### Finding the biaxial strain in the (0001) plane that gives SrAu2 (P6/mmm) a chosen volume per atom

We want the biaxial strain in the (0001) plane that brings the volume per atom of SrAu2 (P6/mmm) to 26.02 Å³, to within 0.01 Å³. Calculations with PBE in VASP are used to find it. Runs are limited to -1.5, -1, -0.5 and 0 %, and no other setting can be chosen.

The first run, at 0 %, gives 26.18 Å³.
The next run uses −1 %. It was chosen because the value so far is too high and because stretching a crystal usually gives it more volume. The result is 26.01 Å³.
The result is within the tolerance, which ends the search.
Interpolating between the runs, the value would be exactly 26.02 Å³ at about −0.941 %.